I looked for a crystal with an effective electron mass of 0.355 mₑ, within 0.010 mₑ, among 13 crystals that contain arsenic, working through them one at a time with GLLB-SC in GPAW. For the structures, I took the ones previously relaxed with PBEsol. From earlier calculations, the minimum direct gap of each candidate is already known, as the table below shows.

| candidate | structure | minimum direct gap (eV) |
|---|---|---|
| MgSiAs2 | I-42d | 2.16 |
| SrGa2As2 | P2_1/c | 2.14 |
| Al4Ga4AsP7 | P3m1 | 2.13 |
| Al6SbAs2P3 | C2 | 2.01 |
| Ga5SbAs4 | Imm2 | 0.35 |
| Al2GaIn3As3P3 | Cm | 1.97 |
| Ga2AsP | Cm | 1.65 |
| Ga3AlAs4 | I-42m | 1.53 |
| BaPb2As2O8 | P1 | 5.80 |
| GaAl3As4 | P-43m | 2.06 |
| SrZnCdAs2 | P3m1 | 0.53 |
| B3SbAsP | P3m1 | 1.80 |
| Ga5As3P2 | Cm | 1.73 |

Earlier results for crystals that contain arsenic show that those with a larger minimum direct gap mostly have a larger effective electron mass, and I used this to guide the choice.

The search began with Ga3AlAs4, at 0.075 mₑ.

Being too low, the result pointed to a crystal with a larger minimum direct gap. That was MgSiAs2, at 2.16 eV, with a result of 0.360 mₑ.

That makes this crystal the one being looked for, and the search stops here.